Adjusting the biaxial strain in its plane to reach a wanted film height in GaTe (single layer)

The task is to find the biaxial strain in its plane that brings the film height of GaTe (single layer) to 4.936 Å, within 0.006 Å. Each run is a calculation with PBEsol in GPAW. The calculations are limited to the settings 0, +0.75, +1.5 and +3 %.

A first calculation at 0 % yields 4.988 Å.

The first setting lies at the end of the range. Its value is too high. So the search continues on the one side that is left, with +1.5 %. This gives 4.933 Å.

This is within the tolerance. The search ends here.